For MgZnO2 (Pmn2_1), we look for the thickness of a film with (100) faces that gives a band gap of 2.06 eV within 0.01 eV. The band gap is calculated with PBE+D3, using CP2K. Before these calculations, the structures had been relaxed with PBE, which is a different method. For this question, the set of allowed settings is fixed: 5, 6.6, 8.3 and 9.9 Å.

Run 1 is at 5 Å and gives 2.17 eV. The result of the first run, made at the edge of the range of settings, was above the target. This leaves settings on one side only. Of these, 8.3 Å is run next, with the result 2.06 eV. This result is within the tolerance, and the search ends after two runs.